The aim is to find, among 11 crystals of space group P3m1 that contain antimony, one with a maximum zone-centre phonon frequency without LO shift of 189 cm⁻¹ (tolerance 20 cm⁻¹). Each candidate is calculated in turn with MACE-MPA-0 in MACE.

The volume per atom of each candidate is known from earlier calculations and listed below.

| candidate | volume per atom (Å³) |
|---|---|
| GaIn5SbAs5 | 29.73 |
| Al2GaSbP2 | 23.41 |
| InNi2CuSb | 16.21 |
| GaAlSb2 | 29.86 |
| Hg2SbBr | 32.31 |
| LiSbS2 | 26.60 |
| B5SbN6 | 7.34 |
| Ga6Sb5As | 28.84 |
| Ga4In4Sb3As5 | 29.14 |
| AgSbSO | 19.69 |
| Ga2SbAs | 26.86 |

The choice is guided by earlier results for crystals of space group P3m1 that contain antimony: where the volume per atom is larger, the maximum zone-centre phonon frequency without LO shift is mostly lower.

First up is AgSbSO: 730 cm⁻¹. Since the value is too high, we pick GaAlSb2 with its larger volume per atom (29.86 Å³) and obtain 279 cm⁻¹. The last two results, joined by a straight line, suggest a volume per atom of roughly 31.89 Å³. The remaining candidate nearest to it, Hg2SbBr at 32.31 Å³, yields 105 cm⁻¹. After three runs, the search stops without a find. Going by the results and the search rule, the volume per atom should be between 29.86 Å³ and 32.31 Å³, and none of the remaining candidates has a value in that range. The closest was Hg2SbBr, with 105 cm⁻¹.